This section determines the biaxial strain in the (001) plane at which the density of Al3GaIn2N6 (Cm) reaches 5.415 g/cm³, within 0.010 g/cm³, using PBEsol calculations in VASP. Runs can be carried out at -2.25, -1.5, -0.75 and 0 %, and at no other setting.

The first run, at 0 %, gives 5.298 g/cm³. The value obtained so far is too low. Since stretching a crystal usually lowers its density, the next run uses −1.5 %, which gives 5.393 g/cm³.

The last step did not go far enough, so −2.25 % follows, with a result of 5.442 g/cm³. No setting in the available range achieves the target of 5.415 g/cm³ within the tolerance. The results for −2.25 % and −1.5 %, which are neighbours, lie on either side of it. The nearer of the two is −1.5 %, at 5.393 g/cm³, and a straight line through both results crosses the target at approximately −1.84 %.